Finding the biaxial strain in the (10-10) plane that gives CaZn2P2 (P-3m1) a target density

To find the biaxial strain in the (10-10) plane that brings the density of CaZn2P2 (P-3m1) to 4.275 g/cm³ (within 0.020 g/cm³), I ran a series of PBEsol calculations with VASP. For this one, runs can be done at -3, -1.5, 0, +1.5 and +3 % and nowhere in between.

Starting at 0 %, the run gives 4.172 g/cm³. The value so far is too low. Since stretching a crystal usually lowers its density, the next setting to try is -1.5 %, and that gives 4.267 g/cm³. That meets the target within the tolerance, and the search ends here.